Here we search for the biaxial strain in the (0001) plane that gives Si3SnC4 (P3m1) a band gap of 1.148 eV, to within 0.010 eV. The calculations are done with LDA, using GPAW. Before we look for an answer, keep in mind that calculations can only be run at a fixed set of settings, namely 0, +0.75, +1.5 and +2.25 %.

As a starting point we choose 0 %, and the calculation gives 1.053 eV. With +1.5 %, the next run gives 1.222 eV. We chose this setting because the first run, made at one end of the range, gave a value that was too low, which leaves only the settings on one side. A straight line through the last two runs reaches the target at about +0.84 %. The nearest setting available is +0.75 %, and it gives 1.142 eV. Because this is within the tolerance, the search is finished after three runs.